**BaO (NiAs type): share of Ba replaced by Sr required for a specified refractive index**

For BaO (NiAs type), the share of Ba replaced by Sr is varied until the refractive index reaches 2.026 within 0.007. All runs use r2SCAN in the unnamed plane-wave code. Runs are available only at the following settings: 0, 33.3, 66.7, 83.3 and 100 %.

A first calculation at 83.3 % gives 1.933. Too low, but a single run cannot show which way to move. The second run, at 100 %, yields 1.902. The last two runs define a straight line that meets the target at about 33 %. The nearest possible setting, 33.3 %, yields 2.009. The direction was right, the step too small. Continuing to 0 % gives 2.044. Between 0 % and 33.3 % the result passes the target of 2.026, but both values stay outside the tolerance and no further setting is available. The best result is 2.009, at 33.3 %. A straight line through the two results reaches the target at about 17 %.